The search covers 8 films with (11-20) faces, looking for an ionisation energy of 5.307 eV with a tolerance of 0.040 eV. Each candidate is calculated separately with LDA in PySCF. Geometries come from a separate, earlier relaxation with r2SCAN. Earlier calculations give the band gap of each candidate, listed in the table below.

| candidate | crystal structure | film | band gap (eV) |
|---|---|---|---|
| InBiTe2(11-20) | R-3m | 9.0 Å | 0.255 |
| PdTeSe(11-20) | P3m1 | 3.9 Å | 0.545 |
| Cd2TeSe(11-20) | P3m1 | 4.4 Å | 2.173 |
| KBiS2(11-20) | R-3m | 8.2 Å | 1.877 |
| Ba2TlPCl2(11-20) | P-6m2 | 4.4 Å | 0.403 |
| GeTe(11-20) | R3m | 6.3 Å | 0.649 |
| In4CdSb4S(11-20) | R3m | 6.8 Å | 0.475 |
| KInS2(11-20) | R-3m | 5.8 Å | 1.462 |

Within films with (11-20) faces, those with a larger band gap have mostly shown a higher ionisation energy in earlier results, and the selection follows this rule. First, In4CdSb4S(11-20) is calculated, giving an ionisation energy of 4.957 eV. Since the result falls short of the target, the next choice is GeTe(11-20), whose band gap of 0.649 eV is larger. It yields 5.303 eV. The search therefore ends here, with this crystal as the one sought.